Biaxial strain in the (001) plane and the band gap of NbN (I4_1md)

This section asks one question. What biaxial strain in the (001) plane gives NbN (I4_1md) a band gap of 0.30 eV, within 0.02 eV? Runs with TASK in VASP settle it. Before these calculations, the structures were relaxed with a different method, r2SCAN. We can compute results at -2.4, -1.2, 0, +1.2 and +2.4 %, and at no other setting.

The first run, at +1.2 %, gives 0.73 eV. The value is too high. A single run gives no direction, so we try 0 %. The result is 0.61 eV. A straight line through the last two runs reaches the target at about -3.1 %. The nearest available setting is -2.4 %. It gives 0.29 eV. The value falls within the tolerance. The search took three runs in all.